Selecting from films that contain arsenic by electron affinity

This search covers 16 films that contain arsenic and targets an electron affinity of 3.52 eV within 0.06 eV. The electron affinity is calculated for each candidate in turn, with PBE in GPAW 26.7.0.

The table below lists the band gap for every candidate, taken from earlier calculations.

| candidate | crystal structure | film | band gap (eV) |
|---|---|---|---|
| InAs(110) | – | 11 Å, As at the surface | 0.6 |
| AlGa2SbAs2(010) | Imm2 | 18.8 Å | 0.6 |
| Ga2BAs3(11-20) | P3m1 | 3.9 Å | 1.7 |
| CaCdAsCl(11-20) | P-6m2 | 9.3 Å | 1.5 |
| Al5As2P3(100) | Imm2 | 4.0 Å | 2.2 |
| Na2LiGaAs2(110) | Cmce | 9.2 Å | 0.7 |
| Al2AsP(100) | P-4m2 | 9.9 Å | 0.8 |
| GaInBiAs(11-20) | R3m | 4.5 Å | 1.0 |
| Ga5Sb2As3(110) | – | 10 Å, Sb at the surface | 0.4 |
| GaIn2As2P(100) | Imm2 | 6.3 Å | 0.6 |
| Al3AsP2(100) | I-4m2 | 5.9 Å | 0.4 |
| LiMgAs(110) | half-Heusler | 4.4 Å | 1.6 |
| AlGaSbAs(11-20) | R3m | 8.4 Å | 0.9 |
| Ga3Sb2As(100) | Imm2 | 8.6 Å | 0.7 |
| ZnGeAsP(11-20) | R3m | 4.0 Å | 1.2 |
| Ga2InSbAs2(11-20) | P3m1 | 4.3 Å | 1.3 |

For films that contain arsenic, earlier results suggest that the electron affinity is mostly smaller where the band gap is larger, and the search follows this trend.

The first candidate is Al2AsP(100), with an electron affinity of 4.60 eV. The result is above the target. Next is Ga2BAs3(11-20), with a larger band gap of 1.7 eV, giving 3.77 eV. Fitting a straight line to the last two results gives a band gap near 2.0 eV. Running Al5As2P3(100), at 2.2 eV, yields 3.53 eV. That matches the target of 3.52 eV, so this is the crystal sought.